**Tuning the volume per atom of BP (wurtzite) by share of P replaced by Sb**

The volume per atom of BP (wurtzite) is to reach 18.0 Å³, within 0.3 Å³, by a suitable choice of share of P replaced by Sb. Calculations with PBEsol in VASP find it. We may compute the crystal at 0, 16.7, 66.7, 83.3 and 100 % and at no other setting.

Start at 0 %: the result is 11.5 Å³.

Too low already at the end setting: this leaves only the settings on one side. Trying 16.7 % next gives 12.4 Å³.

Not far enough yet. The next run, further along at 66.7 %, gives 15.5 Å³.

The last step went the right way but not far enough, so the next run is at 83.3 %, further on. It gives 16.6 Å³.

Right direction, but not far enough. Going on to 100 % gives 17.9 Å³.

This is within the tolerance, and the search stops here, after five runs.